We look for the biaxial strain in the (001) plane at which GaInAsP (Cm) has a volume per atom of 25.974 Å³, within 0.090 Å³, using PBE in VASP. Only the settings -3, -1.5, 0, +1.5 and +3 % are available for runs.

The first run, at 0 %, gives 25.002 Å³.

The current result is too low. We know that stretching a crystal usually gives it more volume, so we move to +1.5 %, and the value there is 25.465 Å³.

From the last two runs, a linear estimate places the target at about +3.1 %. At +3 %, the nearest available setting, we obtain 25.934 Å³.

The result lies within the tolerance, and the search is done after three runs.